### Matching a wanted electron affinity within films that contain aluminium

Among 13 films that contain aluminium, one is sought whose electron affinity is 1.261 eV within 0.100 eV. Calculations with r2SCAN in VASP 6.6.1 are run on one candidate after another. Before the calculations, each structure was relaxed with PBEsol. We have the band gap for all candidates from earlier calculations. They are listed here.

```
candidate,crystal structure,film,band gap (eV)
Al2O3(0001),–,"13 Å, Al at the surface",5.694
ScAl2InN4(010),–,"12 Å, Sc at the surface",1.590
Al2In3Sb4As(11-20),R3m,6.7 Å,0.363
Al5Ga3In2N10(11-20),–,"8 Å, In at the surface",1.717
Al5InP6(010),Cm,17.6 Å,1.447
Sc2Al5Ga3N10(11-20),–,"8 Å, Sc at the surface",2.732
AlBAsN(010),Cm,6.6 Å,1.272
AlBAs2(11-20),R3m,3.7 Å,1.785
AlInCu2O4(11-20),R-3m,7.7 Å,0.513
AlAs(10-10),wurtzite,10.4 Å,1.884
Al5As2P3(110),–,"10 Å, As at the surface",1.118
AlGa4As5(100),I-4,13.5 Å,1.019
Al5Sb2P3(100),I-4m2,8.1 Å,0.853
```

We can use a trend seen before in films that contain aluminium: a larger band gap mostly comes with a smaller electron affinity. It points to the next candidate.

For Al5Ga3In2N10(11-20), the first candidate, the calculation gives 3.622 eV.

The last result sits above the target. Next comes Al2O3(0001), with its larger band gap of 5.694 eV, and it gives 1.227 eV.

This crystal meets the target, and we stop.